### Biaxial strain in the (110) plane as a handle on the minimum direct gap of B4SbP3 (P-43m)

The goal is to find the biaxial strain in the (110) plane at which the minimum direct gap for B4SbP3 (P-43m) comes to 0.833 eV, within 0.010 eV. I ran PBE calculations in VASP at several settings. For reference, the setup only allows runs at 0, +1, +2 and +3 %.

The first setting tried is +3 %, which gives 0.663 eV. That first value was too low, and because it came from the setting at the edge of the range, there's just one direction left to try. +2 % came next and gave 0.744 eV. Going by a straight line through the previous two points, the target should be near +0.9 %. At +1 %, the nearest setting on offer, the result is 0.834 eV. That sits within the tolerance of the target, so no further runs are needed. Total: three runs.